I looked for one of 13 crystals that contain copper with a longitudinal speed of sound of 4.887 km/s within 0.090 km/s, calculating the candidates one by one with LDA in SIESTA 5.4.2.

From earlier calculations, the mean nearest-neighbour distance of each candidate is as follows:

```
candidate    structure  mean nearest-neighbour distance (Å)
SrHfCu10        P6/mmm                               2.4771
ZnCuS2           P-4m2                               2.2460
Al2CuAsS2        I-4m2                               2.3013
CuAg2Sn           Pmm2                               2.7872
CdCuO2           P-4m2                               2.0020
LiCu3O2           R-3m                               1.7819
NaCuSe          P4/nmm                               2.6346
Al2CuAsSe2       I-4m2                               2.4016
CdCuAgGeTe4        I-4                               2.6017
Li2CuSb          F-43m                               2.6834
TlCuTe2          I-42d                               2.6290
CuPdO2            R-3m                               1.9321
InCuO2        P6_3/mmc                               1.8966
```

I chose candidates with one trend in mind: in earlier results for crystals that contain copper, those with a larger mean nearest-neighbour distance tend to have a lower longitudinal speed of sound.

I started with NaCuSe, which came out at 4.156 km/s.

Too low, so I moved to a crystal with a smaller mean nearest-neighbour distance, namely Al2CuAsS2 (2.3013 Å), which gave 6.083 km/s.

A straight line through the last two results puts the target at a mean nearest-neighbour distance of about 2.5082 Å. Of those left, SrHfCu10 comes nearest with 2.4771 Å, and it gave 4.925 km/s.

So this is the crystal in question, and the search ended after three runs.